The question for this entry: at which thickness of a film with (11-20) faces does the mean nearest-neighbour distance of ZrNbN2 (P-6m2) reach 2.11 Å, within 0.01 Å? We answer it with MACE-MPA-0 calculations in MACE 0.3.16. Runs are possible only at 4.6, 6.1, 7.7 and 9.2 Å.

At 6.1 Å the result is 2.14 Å.

That is too high, and a single run does not tell us which way to go, so we make a second run at 4.6 Å. It gives 2.11 Å. That meets the target of 2.11 Å within the tolerance, so no further runs are needed.